Finding a crystal with a set minimum direct gap among crystals of space group R3m

Among 13 crystals of space group R3m, I am looking for one with a minimum direct gap of 0.616 eV, within 0.080 eV. I calculate the minimum direct gap one candidate at a time with LDA in CP2K. The crystal structures used here had already been relaxed with PBE before I ran these calculations.

Here is the mean atomic mass of every candidate, known in advance.

```
candidate   mean atomic mass (u)
Al5AsP4                     33.4
InGaZnO4                    44.8
YSc2In2N5                   47.8
YSc2Al2N5                   30.3
Al3InAs4                    61.9
Zn5Te2Se2S                  77.2
Ga5In2P7                    56.8
Ti2Si3C5                    24.0
YAlN2                       36.0
KScTeS                      60.9
YSc2Ga2N5                   38.8
MgZn4Se4S                   63.4
AlB4N5                      14.0
```

To choose the next candidate, I relied on earlier results for crystals of space group R3m: in these, a higher mean atomic mass mostly comes with a smaller minimum direct gap.

1. First I calculated InGaZnO4, and the minimum direct gap is 0.933 eV.
2. Since the result is too high, I moved to YSc2In2N5, whose mean atomic mass is higher at 47.8 u. The result is 1.638 eV.
3. Against the rule of thumb, YSc2In2N5 took the result further from the target. The mean atomic mass is clearly not the only factor, and the search goes on. Since the result is too high, I moved to Al3InAs4, whose mean atomic mass is higher at 61.9 u. The result is 0.627 eV.

I therefore ended the search here, since this is the crystal I set out to find.